**Finding the pressure that gives YSb (rock salt) the volume per atom we want**

For YSb (rock salt), we look for the pressure that brings the volume per atom to 28.456 Å³, within 0.100 Å³. Each run uses PBEsol in GPAW 26.7.0. We can only run calculations at 0, 2, 4 and 6 GPa, so those are the settings we have to work with.

We begin with 2 GPa, which gives 27.668 Å³. Right now we are too low. Here the physics helps: pressure lowers the volume per atom. That points us to 0 GPa, which gives 28.472 Å³. That is within the tolerance, so we stop here after two runs.